The question is which pressure brings the lattice parameter a of Ce2YScO6 (P3m1) to 3.7085 Å, within 0.0020 Å. Calculations with CHGNet 0.3.0 in the chgnet package answer it. The set of possible settings is limited to 0, 2, 4, 6 and 8 GPa.

Starting at 0 GPa yields 3.7184 Å. So far the result is too high. Since pressure usually shortens the lattice parameters, the next setting is 2 GPa. It gave 3.7074 Å. The result lies within the tolerance. No further runs are needed.